The following question is considered: at which biaxial strain in the (001) plane is an in-plane stress of -2.5 GPa obtained for MnGe3Se2S2 (Imm2), within 0.5 GPa? It is answered by calculations with PBE in VASP. The settings open to calculation are restricted to -3, -1.5, +1.5 and +3 %.

The first run, at -3 %, gives -5.6 GPa. Because the current result is too low and more stretching needs more tensile stress, the search proceeds to +1.5 %. The value found there is 2.2 GPa. If the last two runs are joined by a straight line, the target is reached at about -1.2 %. The nearest setting that can be used is -1.5 %, where the value is -2.6 GPa. Since this falls within the tolerance, the search is complete, three runs having been made.